# Ge3SnS4 (C2/m): finding the right biaxial strain in the (001) plane for a target density

What biaxial strain in the (001) plane puts the density of Ge3SnS4 (C2/m) at 4.688 g/cm³? Within 0.009 g/cm³ is good enough. We try settings one by one with r2SCAN in VASP 6.6.1. Runs are possible at -3, -2, -1 and 0 %. That's the full list.

First run: 0 %. Result: 4.560 g/cm³. Right now we are too low. Here is the physics: stretching a crystal usually lowers its density. That points to −2 %. The result is 4.689 g/cm³. Close enough to 4.688 g/cm³. We can stop. Interpolating between runs, exactly 4.688 g/cm³ would come at roughly −1.98 %.